**YSc2N3 (P-3m1): finding the strain along [0001] under uniaxial stress that gives a chosen minimum optical phonon frequency**

We seek the strain along [0001] under uniaxial stress at which the minimum optical phonon frequency of YSc2N3 (P-3m1) comes to 155.51 cm⁻¹, within 0.80 cm⁻¹. Each run is a calculation with r2SCAN in the unnamed plane-wave code. The available runs are limited to -2, -1, 0, +1 and +2 %.

At −1 %, the calculation yields 152.30 cm⁻¹. With the value below the target, a probe at +1 % follows. It returns 144.79 cm⁻¹. The last two runs define a straight line. It meets the target at roughly −1.9 %, so the next run is at −2 %. The value is 155.94 cm⁻¹. The tolerance is satisfied. The search therefore ends.